Goal: one of 10 crystals of space group P-3m1 with a maximum zone-centre phonon frequency without LO shift of 477.9 cm⁻¹, within 7.0 cm⁻¹. Candidates are calculated singly with SevenNet-l3i5+D3(BJ) in SevenNet 0.13.0.

Below, each candidate is listed with its mean atomic mass, which I already have.

\begin{tabular}{lr}
\hline
candidate & mean atomic mass (u) \\
\hline
LaScAl2O6 & 33.38 \\
Zr2GeO6 & 39.01 \\
Mg2GeO4 & 26.46 \\
ScAlCu2O4 & 32.88 \\
LuScAl2O6 & 36.99 \\
ScInCu2O4 & 43.86 \\
Li2HfN2 & 44.08 \\
ScGa2InO6 & 39.52 \\
Mg2Al2Se5 & 55.27 \\
ScGaCu2O4 & 38.22 \\
\hline
\end{tabular}

For crystals of space group P-3m1, earlier results link a higher mean atomic mass to a lower value of maximum zone-centre phonon frequency without LO shift in most cases. I pick candidates with this in mind. For LuScAl2O6, the first candidate, the maximum zone-centre phonon frequency without LO shift comes out as 762.7 cm⁻¹. The result is above the target. Next is Mg2Al2Se5, with a higher mean atomic mass of 55.27 u, which gives 480.7 cm⁻¹. This crystal meets the target, and I end the search.